Finding the strain along [001] under uniaxial stress that gives Al6Cu3Pt (Pm) its wanted volume per atom

We ask at which strain along [001] under uniaxial stress the volume per atom of Al6Cu3Pt (Pm) reaches 15.01 Å³, within 0.01 Å³, and answer this with calculations using PBEsol in VASP. Only the settings -2, -1, 0, +1 and +2 % enter the calculations, so the answer must come from among them.

Starting at 0 %, we find 14.94 Å³. The value so far is too low. Since stretching a crystal usually gives it more volume, the search moves to +1 %, which gives 14.99 Å³. The direction is right, but the step falls short. At +2 %, further along, we obtain 15.05 Å³. Between the adjacent settings +1 % and +2 %, the result passes through 15.01 Å³, but neither setting comes within the tolerance. Of the two, +1 % lies closer, giving 14.99 Å³. Interpolating linearly, the target corresponds to roughly +1.3 %.